# Finding a crystal with a target change in volume per atom among point defects in crystals that contain arsenic

Among 11 point defects in crystals that contain arsenic, we look for a change in volume per atom of -0.68 %, within 0.10 %, by computing one candidate at a time with r2SCAN in the unnamed code.

We list the distance to the site's neighbours of all candidates, taken from earlier calculations, in the table below.

| candidate | crystal structure | defect | mean distance to neighbours (Å) |
|---|---|---|---|
| Al2GaAs2P | Cm | Se-doped, cell of 36 atoms | 2.539 |
| LaOs4As12 | Im-3 | P-doped, cell of 34 atoms | 2.452 |
| BAs | zinc blende | C-doped, cell of 54 atoms | 2.072 |
| BaRu2As2 | I4/mmm | P-doped, cell of 25 atoms | 2.299 |
| Al2Ga4As5N | Pm | Sn-doped, cell of 24 atoms | 2.564 |
| Al2AsP | P3m1 | Ge-doped, cell of 48 atoms | 2.476 |
| Ga2InAs2P | P3m1 | Pb-doped, cell of 24 atoms | 2.692 |
| Ga3As2P | I-4m2 | Si-doped, cell of 30 atoms | 2.377 |
| Al5SbAs3P | R3m | Sn-doped, cell of 40 atoms | 2.588 |
| Al2GaInSbAs3 | P1 | 25% Ge | 2.473 |
| Mg2AsI | P3m1 | Li-doped, −0.75% biaxial strain in the (0001) plane, cell of 36 atoms | 2.508 |

The choice follows a trend from earlier results: among point defects in crystals that contain arsenic, a larger distance to the site's neighbours mostly comes with a larger change in volume per atom.

For Ge-doped Al2AsP, the first candidate, the calculation gives 0.29 %.

The result lies above the target, which points to Si-doped Ga3As2P with its smaller distance to the site's neighbours of 2.377 Å. It yields -0.20 %.

A linear estimate from the last two results places the target near a distance to the site's neighbours of 2.280 Å. The nearest remaining candidate, P-doped BaRu2As2 with 2.299 Å, yields -0.73 %.

With this result inside the tolerance, the search identifies this crystal and concludes after three runs.